Sought is a crystal among 10 crystals that contain indium whose formation energy is −1.24 eV/atom (within 0.04 eV/atom). Candidates are calculated one after the other with PET-OMat-S+D3(BJ), using UPET.

For each candidate, the mean atomic mass is known beforehand. These values are listed here.

| candidate | structure | mean atomic mass (u) |
|---|---|---|
| In3SbAs2 | Cm | 102.68 |
| Sc4InN5 | Immm | 36.47 |
| YScInN3 | Cmmm | 48.45 |
| Ga3InTeSe3 | P3m1 | 86.06 |
| In3AsP2 | Cm | 80.22 |
| In4Se3S | P3m1 | 91.03 |
| InAgCl4 | C2/m | 60.75 |
| In3Sb3Te5Se4 | Cm | 110.91 |
| In2IBr | Amm2 | 109.11 |
| NaInTe2 | I4/mcm | 98.25 |

For crystals that contain indium, earlier results indicate that the formation energy is mostly higher when the mean atomic mass is higher. This trend was applied when selecting candidates.

A first calculation for Ga3InTeSe3 yields −0.43 eV/atom. Too high a value is found, so the search moves to a lower mean atomic mass. For YScInN3, with 48.45 u, −1.26 eV/atom is obtained. With this, the sought crystal is found, and no further candidates were calculated.